This search asks which of 13 films with (11-20) faces has a surface energy of 0.62 J/m², within 0.10 J/m². We calculate the surface energy with PBEsol in Quantum ESPRESSO, one candidate at a time. The table below shows the mean nearest-neighbour distance of each candidate, as found in earlier calculations.

\begin{tabular}{lrrr}
\hline
candidate & crystal structure & film & mean nearest-neighbour distance (Å) \\
\hline
Ca2SbCl(11-20) & P3m1 & 11.4 Å & 2.8203 \\
WMo3N4(11-20) & P-6m2 & 4.3 Å & 2.0549 \\
LaYO3(11-20) & P-3m1 & 5.7 Å & 2.2250 \\
CaSi2(11-20) & R-3m & 7.7 Å & 2.5080 \\
CdPbS2(11-20) & R-3m & 6.0 Å & 2.5911 \\
TaN(11-20) & WC type & 10.2 Å & 2.1544 \\
ZnPbS2(11-20) & R3m & 7.8 Å & 2.3868 \\
Zn3Hg2SeS4(11-20) & R3m & 4.0 Å & 2.2964 \\
V2SiS2N2(11-20) & P-6m2 & 7.5 Å & 1.9609 \\
KTiSe2(11-20) & R3m & 3.7 Å & 2.6989 \\
CaCuP(11-20) & P6\_3/mmc & 4.0 Å & 2.3936 \\
SrAl2InSb(11-20) & P3m1 & 6.8 Å & 2.8782 \\
WN(11-20) & WC type & 8.5 Å & 2.1222 \\
\hline
\end{tabular}

For films with (11-20) faces, earlier results link a larger mean nearest-neighbour distance to a lower surface energy in most cases, and the choice of the next candidate follows this trend. First, we calculate CaCuP(11-20) and obtain 1.21 J/m². To bring the value down, the next candidate is CdPbS2(11-20), with a larger mean nearest-neighbour distance of 2.5911 Å. It gives 0.58 J/m². This crystal reaches the target of 0.62 J/m² within the tolerance, and the search stops.